## Finding the strain along [0001] under uniaxial stress that gives HfN (NiAs type) a wanted minimum optical phonon frequency

For HfN (NiAs type), we look for the strain along [0001] under uniaxial stress that brings the minimum optical phonon frequency to 127 cm⁻¹, within 1 cm⁻¹. Each setting is calculated with PBEsol, using VASP 6.6.1. The calculations are limited to 0, +1.2, +2.4 and +3.6 %, and no other settings are possible.

We start at 0 % and obtain 131 cm⁻¹.

First run: extreme setting, value too high. Only the settings on one side remain, so +1.2 % comes next. Result: 128 cm⁻¹. That is close enough to the target 127 cm⁻¹, and the search ends after two runs.